Which pressure gives In2SbP (R3m) the wanted change in volume per atom

This search finds the pressure that gives In2SbP (R3m) a change in volume per atom of -6.8 %, within 0.4 %. Each run is a MACE-MPA-0 calculation in MACE 0.3.16. No setting other than 2, 4, 6 and 8 GPa can be run.

The first run, at 8 GPa, gives -11.9 %. Since the first run sat at the edge of the available settings and fell short of the target, the search can move in one direction only. 6 GPa comes next and yields -9.6 %. A straight line through the two latest results meets the target near 3.6 GPa, so the next run uses 4 GPa and gives -7.0 %. The value falls within the tolerance, and no further runs are needed.